# Choosing the pressure for a wanted volume per atom of Si3N4 (I-43d)

The volume per atom of Si3N4 (I-43d) should come to 9.259 Å³, within 0.010 Å³. Runs with MS2 in VASP search for the pressure that gives it. The only available settings are 0, 2, 4, 6 and 8 GPa.

At 0 GPa, the first run gives 9.525 Å³. Pressure lowers the volume per atom. With the current value too high, the next setting is 4 GPa, which yields 9.389 Å³. The linear estimate from the last two runs is about 7.8 GPa, so the next run is at 8 GPa, the nearest setting: 9.262 Å³. The target, 9.259 Å³, is reached within tolerance, so the search ends here after three runs.